# Exercise: setting the volume per atom of Li2MgMn3O8 (R-3m) by changing the biaxial strain in the (0001) plane

We want to know at which biaxial strain in the (0001) plane the volume per atom of Li2MgMn3O8 (R-3m) comes to 10.22 Å³, allowing 0.02 Å³ either way. CHGNet 0.3.0 calculations in the chgnet package will tell us. In this exercise, calculations are limited to -2.4, -1.6, -0.8 and 0 %.

Our first run is at 0 %. The result is 10.35 Å³.

So far the value is too high. Since stretching a crystal usually gives it more volume, the next run uses -0.8 %, which gives 10.23 Å³. That meets the target of 10.22 Å³ within the tolerance, and the search ends.